Runs at different values of the pressure were performed with PET-OMat-S in UPET in order to bring the lattice parameter c of KLiTe (P4/nmm) to 7.3510 Å, within 0.0200 Å. Runs can be carried out at 0, 1, 2 and 4 GPa and at no other settings.

The initial run is performed at 2 GPa and gives 7.5108 Å. The last value was found to be too high. This points to the side of 4 GPa, because pressure usually shortens the lattice parameters, and a value of 7.3411 Å was obtained with that setting. This result meets the target within the tolerance. The search was accordingly concluded, two runs having been made in all. Interpolating between the results, a value of exactly 7.3510 Å corresponds to a setting of approximately 3.88 GPa.